This page tracks a search through 11 films with (11-20) faces that contain sulfur for an electron affinity of 4.07 eV within 0.03 eV, with each candidate calculated separately in VASP at the PBEsol level. The table below collects the band gap for every candidate, taken from earlier calculations.

| candidate | crystal structure | film | band gap (eV) |
|---|---|---|---|
| ZnCdSeS(11-20) | P3m1 | 8.1 Å | 1.975 |
| Pb5SeS4(11-20) | R-3m | 8.4 Å | 1.193 |
| Mg3Hg2SeS4(11-20) | R3m | 8.2 Å | 1.567 |
| NaLuS2(11-20) | R-3m | 5.8 Å | 1.763 |
| Zn2CdSeS2(11-20) | P3m1 | 7.9 Å | 1.901 |
| Mg3ZnS4(11-20) | P-6m2 | 6.3 Å | 2.259 |
| ZnCd3Se2S2(11-20) | R3m | 6.2 Å | 1.726 |
| Cd4HgS5(11-20) | R3m | 6.2 Å | 1.522 |
| LiInS2(11-20) | R3m | 3.8 Å | 3.028 |
| Zn2Cd2TeS3(11-20) | P3m1 | 4.0 Å | 2.641 |
| GeSnTeS(11-20) | R3m | 8.3 Å | 0.654 |

To pick candidates, we rely on what earlier results for films with (11-20) faces that contain sulfur show: those with a larger band gap mostly have a smaller electron affinity.

A first calculation for Zn2CdSeS2(11-20) gives an electron affinity of 3.98 eV. Below target. A candidate with a smaller band gap is taken: NaLuS2(11-20), band gap = 1.763 eV, giving 2.84 eV. With NaLuS2(11-20) the value moved the wrong way, so factors other than the band gap must play a part. The search goes on. Because the result is too low, we choose GeSnTeS(11-20) next, whose band gap of 0.654 eV is smaller. Its value is 4.05 eV. For GeSnTeS(11-20) we obtain 4.05 eV, close enough to 4.07 eV, and the search stops after three runs.